We ask at which biaxial strain in the (110) plane the strain normal to the plane of TaNbCu6Te8 (P-42m) reaches −1.187 %, within 0.100 %, and answer with PET-MAD-S 1.6 calculations in UPET 0.3.1. Runs are available at -1.6, -0.8, +0.8 and +1.6 % and at no other setting.

We start at +0.8 % and obtain −0.584 %. It is known that a crystal that is stretched in a plane usually gets thinner across it. As the present result is too high, the search continues with +1.6 % and finds −1.134 %. With this the search reaches −1.187 % within the tolerance and stops.